Volume per atom of GaSb (wurtzite) as a function of strain along [11-20] under uniaxial stress

Target: a volume per atom of 28.504 Å³ for GaSb (wurtzite), within 0.010 Å³. Setting varied: strain along [11-20] under uniaxial stress. Method: PBEsol in GPAW. The data set covers -1.5, -1, -0.5 and 0 % and no other settings.

First run: at −1 %, 28.349 Å³.
The value so far is too low. Since stretching a crystal usually gives it more volume, the next run uses 0 %. It gives 28.505 Å³.
The result is within the tolerance, so no further run is needed.